Adjusting pressure to reach a given lattice parameter c in TaPb2BiO6 (P4/mmm)

At which pressure does TaPb2BiO6 (P4/mmm) have a lattice parameter c of 8.4213 Å, within 0.0070 Å? This is determined with MACE-MPA-0 calculations in MACE. Calculations can be set up at 0, 2, 4, 6 and 8 GPa and at no other settings.

The search begins at 0 GPa, with a result of 8.4969 Å.

The current value is too high, and pressure usually shortens the lattice parameters. The search therefore moves to 4 GPa. The result there is 8.4175 Å.

This is close enough to 8.4213 Å. The search is complete.